Searching crystals that contain oxygen for a target minimum direct gap

Which of 9 crystals that contain oxygen has a minimum direct gap of 3.9 eV, within 0.2 eV? The minimum direct gap is determined for one candidate at a time with CP2K using revPBE+D3(BJ).

Earlier calculations provide the mean nearest-neighbour distance for every candidate, as summarised below.

\begin{tabular}{lrr}
\hline
candidate & structure & mean nearest-neighbour distance (Å) \\
\hline
AlInO3 & P6\_3/mmc & 1.9398 \\
Mg5Zn2O7 & I4/mmm & 2.1118 \\
Mg2GeSnO6 & R3 & 1.9693 \\
RbNaI2O8 & R-3m & 2.0034 \\
ZnAl2O4 & spinel & 1.9189 \\
RbAgO & P4/nmm & 2.2683 \\
KNO2 & Cm & 1.6677 \\
SiO2 & Ima2 & 1.6134 \\
CO2 & Ima2 & 1.3953 \\
\hline
\end{tabular}

Earlier results for crystals that contain oxygen show that those with a larger mean nearest-neighbour distance mostly have a smaller minimum direct gap, and this trend guided the choice of candidates.

Calculated first, RbNaI2O8 has a minimum direct gap of 1.8 eV. As the result falls short of the target, the search turns to a crystal with a smaller mean nearest-neighbour distance, namely KNO2 (1.6677 Å), and obtains 2.6 eV. The value lies below the target, which points to a candidate whose mean nearest-neighbour distance is smaller. For CO2, with 1.3953 Å, the result is 7.1 eV. Drawing a straight line through the two most recent results places the target at a mean nearest-neighbour distance of roughly 1.5890 Å, which leads to SiO2 (1.6134 Å) and a result of 6.1 eV. Taken together, the results obtained so far and the rule that guided the search place the desired crystal at a mean nearest-neighbour distance between 1.6134 Å and 1.6677 Å, yet none of the untried candidates falls within that window. The closest value came from KNO2, at 2.6 eV.